We looked for a crystal among 10 films that contain lead whose ionisation energy is 6.49 eV, within 0.10 eV, calculating one candidate at a time using PBEsol in GPAW. The geometries used here come from an earlier relaxation with PBE, not with the method that produced the tabulated values. The table lists the band gap of the candidates, as obtained in earlier calculations.

| candidate | crystal structure | film | band gap (eV) |
|---|---|---|---|
| PbF2(010) | Pnma | 7.8 Å | 4.328 |
| PbS(110) | rock salt | 8.5 Å | 1.331 |
| TiSnPb2O6(100) | I4/m | 11.4 Å | 1.894 |
| PbSnS2(10-10) | R-3m | 7.3 Å | 0.759 |
| SrCdPbP2(0001) | – | 15 Å, Pb at the surface | 0.328 |
| Pb3SeS2(110) | I4/mmm | 9.1 Å | 0.830 |
| SrPbTe2(11-20) | R-3m | 7.1 Å | 0.516 |
| Cs2PbCl6(110) | Fm-3m | 7.7 Å | 1.619 |
| SnPbTeSe(11-20) | R3m | 6.7 Å | 0.542 |
| Pb3TeSeS(11-20) | P3m1 | 6.6 Å | 0.664 |

Earlier results for films that contain lead show that those with a larger band gap mostly have a higher ionisation energy. This guides the choice of the next candidate.

The search begins with SnPbTeSe(11-20), which gives 4.43 eV.

Below the target, so the search turns to a larger band gap. For TiSnPb2O6(100), with a band gap of 1.894 eV, the result is 5.90 eV.

Since the value is too low, the next candidate should have a larger band gap. That is PbF2(010), at 4.328 eV, and it yields 6.53 eV.

The search is finished: this is the crystal that was sought, found after three runs.